To identify which of 9 crystals of space group Cmmm has a maximum zone-centre phonon frequency without LO shift of 843 cm⁻¹ within 20 cm⁻¹, we compute the maximum zone-centre phonon frequency without LO shift of individual candidates sequentially with r2SCAN in VASP. For each candidate, the volume per atom has been determined in earlier calculations. These values are collected below.

| candidate | volume per atom (Å³) |
|---|---|
| NbAl | 16.8 |
| Hf3SnO8 | 10.7 |
| Si2GeSnO8 | 9.2 |
| NbAlO4 | 10.3 |
| HfSi | 17.5 |
| NbAl3 | 16.2 |
| TiSi | 14.4 |
| ZrSi | 18.3 |
| VMo | 14.5 |

The choice of the next candidate is informed by earlier results for crystals of space group Cmmm, in which the maximum zone-centre phonon frequency without LO shift tends to be lower where the volume per atom is larger.

The search starts with NbAl3, which gives 363 cm⁻¹. With the result too low, Si2GeSnO8 is selected for its smaller volume per atom (9.2 Å³). Its calculated value is 893 cm⁻¹. Drawing a straight line through the last two points, the target corresponds to a volume per atom near 9.9 Å³. Of those left, NbAlO4 is closest at 10.3 Å³, and its result is 838 cm⁻¹. Its result meets the target of 843 cm⁻¹, so this is the crystal that was looked for.